The aim is to find the strain along [001] under uniaxial stress at which the volume per atom of Y2WSiO8 (I-4) reaches 11.500 Å³, within 0.005 Å³. This is determined by calculations with PBEsol in VASP. The setting can take only the values 0, +0.5, +1 and +1.5 %, and no others are available for calculation.

A first calculation at 0 % gives a value of 11.470 Å³. At this stage the result was too low. It is known that stretching a crystal usually gives it more volume. Accordingly, the search moved to +1 %, where the calculated value was 11.533 Å³. The straight line through the two most recent points crosses the target at about +0.48 %. A run at +0.5 %, the nearest available setting, gives 11.502 Å³. As this is within the tolerance of the target value, no further runs were made. The search required three runs.